# Band gap of Cd4SeS3 (Cm) as a function of pressure

Calculations with PBE in VASP were used to find the pressure that brings the band gap of Cd4SeS3 (Cm) to 1.03 eV within 0.01 eV. Within this data set, the setting takes the values 0, 2, 4 and 6 GPa only.

At 0 GPa, the first calculation yields 0.87 eV.

An end setting was used first and its value is too low. Only one side is left to search, and 4 GPa comes next, with 1.02 eV. With this result inside the tolerance, the search is complete. It required two runs.